Using PW91 in FLEUR, we compute the effective hole mass of 9 crystals with the zinc-blende structure one by one until a candidate reaches 0.356 mₑ within 0.010 mₑ. The crystal structures come from a prior relaxation with PBEsol. Earlier calculations give the following values of minimum direct gap for the candidates.

| candidate | minimum direct gap (eV) |
|---|---|
| BeSe | 4.40 |
| BeTe | 3.65 |
| ZnS | 2.19 |
| AlSb | 1.51 |
| GaAs | 0.43 |
| GaP | 1.84 |
| InP | 0.63 |
| BN | 8.88 |
| AlP | 3.25 |

In earlier results for crystals with the zinc-blende structure, crystals with a larger minimum direct gap mostly show a larger effective hole mass. The search relies on this trend.

Our first calculation, for AlSb, gives 0.179 mₑ.

A larger minimum direct gap should raise the result, so we calculate BeSe, with 4.40 eV, and find 0.360 mₑ.

This crystal fulfils the criterion, which concludes the search.